Among 11 crystals that contain lead, we look for one whose formation energy is -1.9835 eV/atom, allowing 0.1000 eV/atom. Each candidate's formation energy is calculated in turn using PBEsol in Quantum ESPRESSO.

For reference, the table lists the volume per atom of each candidate, taken from earlier calculations.

```
candidate           volume per atom (Å³)
MgPb3S4 (Pm-3m)                     24.1
BaHf2PbO6 (P4/mmm)                  14.1
SrSi2Pb2 (P-3m1)                    27.9
K4PbI6 (Pbam)                       40.1
TiMnPb2O6 (Fm-3m)                   11.5
WMoPb2O8 (I-4)                      14.7
BaPb3Se2S2 (R-3m)                   28.6
LaCoPb2 (Cmcm)                      24.5
BaRu2PbO6 (I-42m)                   12.4
SiGe3Pb2 (P3m1)                     27.9
HfTiPb2O6 (Fm-3m)                   12.9
```

Among crystals that contain lead, a larger volume per atom has mostly gone together with a higher formation energy in earlier results. This trend, which we apply only within crystals that contain lead, guides our choice.

For the first candidate, SrSi2Pb2, the calculation gives -0.0173 eV/atom. The result is too high, so we pick TiMnPb2O6, which has a smaller volume per atom of 11.5 Å³. Its calculation gives -1.9520 eV/atom. The search is thus finished after two runs, since this crystal is the one we set out to find.